Among 11 crystals of space group P4/mmm that contain oxygen, we looked for a crystal with a net spin moment per atom of 0.516 μB, within 0.020 μB. Each candidate was calculated separately with PW91 in SIESTA 5.4.2. All structures used here had first been relaxed with PBEsol.

Earlier calculations had given the density of states near the Fermi level for every candidate. The values were as follows.

| candidate | DOS within 0.2 eV of the Fermi level (states/eV per atom) |
|---|---|
| BaHfFe2O6 | 0.472 |
| BaTiFe2O6 | 0.691 |
| BaZrFe2O6 | 0.512 |
| Ba2CoMoO6 | 0.366 |
| Ba2MnMoO6 | 0.257 |
| Ba2NbFeO6 | 0.236 |
| BaTi3O6 | 0.340 |
| RuSnPb2O6 | 0.335 |
| BaFe2SnO6 | 0.393 |
| Ba2FeMoO6 | 0.263 |
| Ba2TaRuO6 | 0.280 |

Earlier results for crystals of space group P4/mmm that contain oxygen showed that those with a higher density of states near the Fermi level mostly had a larger net spin moment per atom, and this guided the choice of candidates.

1. The calculation for the first candidate, RuSnPb2O6, gave 0.130 μB.
2. Since the value was too low, the next candidate had a higher density of states near the Fermi level. This was BaTiFe2O6, with a density of states near the Fermi level of 0.691 states/eV per atom, and it gave 0.641 μB.
3. That was too high, so a crystal with a lower density of states near the Fermi level came next: BaHfFe2O6, whose density of states near the Fermi level was 0.472 states/eV per atom. It gave 0.505 μB.

This was the crystal in question, found after three runs.